This search concerns BaLi2GeS4 (I-42m). We want its electron affinity to come to 3.83 eV, within 0.03 eV, by choosing the thickness of a film with (100) faces. Each setting is calculated with r2SCAN in VASP. Only a fixed set of settings is available. These are 6.7, 10, 13.4 and 16.7 Å.

A first run at 13.4 Å gives 3.74 eV. We are below the target. With one run, the trend is unknown. The next run is at 10 Å and gives 3.65 eV. The last step went the wrong way. So the next run is at 16.7 Å, on the other side. It gives 3.83 eV. This result matches 3.83 eV within the tolerance. So the search is complete.

The next table collects the runs described so far. They are listed in the order they were made.

```
thickness (Å)  electron affinity (eV)
13.4                             3.74
10                               3.65
16.7                             3.83
```